Using UPET with PET-OMAD-S, we look for the pressure at which the lattice parameter c of GaIn2As2N (P3m1) comes to 9.8555 Å, to within 0.0060 Å. Sampling is restricted to 0, 1.5, 3, 4.5 and 6 GPa, with nothing in between.

Starting at 0 GPa yields 9.9734 Å. The value so far is too high. Since pressure usually shortens the lattice parameters, the next run moves to 1.5 GPa, which gives 9.9355 Å. From the last two results, a straight line suggests roughly 4.7 GPa. The nearest choice is 4.5 GPa, which gives 9.8763 Å. Drawing a straight line through the last two points puts the target near 5.6 GPa, so 6 GPa comes next and gives 9.8563 Å. The target of 9.8555 Å is met within the tolerance, and the search is complete after four runs.